### Tuning the electron mean free path at 300 K of Mo (bcc) by pressure

For Mo (bcc), the aim is an electron mean free path at 300 K of 13.61 nm within 0.06 nm, reached by varying the pressure. The runs use PBEsol in the unnamed code. Calculations are available only at the settings 0, 5, 10 and 15 GPa.

At 0 GPa, the initial run gives 12.70 nm. The value from the first run, made at the end of the available range, is too low. The search accordingly moves to the settings that remain on one side, beginning with 5 GPa, which gives 13.17 nm. By a linear estimate through the last two points, the target lies at about 9.7 GPa. The next run therefore uses 10 GPa and gives 13.58 nm. The target of 13.61 nm is thereby met within the tolerance, and the search ends after three runs.